We want the lattice parameter a of PaRbF6 (Cmme) to come to 7.696 Å, give or take 0.020 Å, and we look for the pressure that does this. Each run is an rVV10 calculation in the unnamed plane-wave code. Keep in mind that runs are possible only at 0, 2.5, 5 and 7.5 GPa.

We begin with 5 GPa, which gives 7.772 Å.

The current value is too high, and since pressure usually shortens the lattice parameters, we choose 7.5 GPa for the next run. It yields 7.689 Å. This matches the target of 7.696 Å within the tolerance, so the search stops after two runs.